Calculations with PET-OMat-S in UPET 0.3.1 were used to find the share of Ge replaced by Al at which Ge7C (Cm) has a lattice parameter c of 6.742 Å, within 0.008 Å. The settings at which runs are possible are limited to 0, 3.57, 7.14 and 14.29 %.

The first run, at 0 %, gave 6.726 Å. Since the first run already used an extreme setting and its value came out too low, the search could only continue in one direction. The next run was made at 7.14 %, which gave 6.832 Å. Between 0 % and 7.14 % the target is passed, so the next run was placed at 3.57 %, which gave 6.765 Å. The target of 6.742 Å could not be met within the tolerance. It falls between the results for 0 % and 3.57 %, two neighbouring settings, and of these 0 % is closer, with 6.726 Å. Interpolating linearly between the two results places the target at about 1.5 %.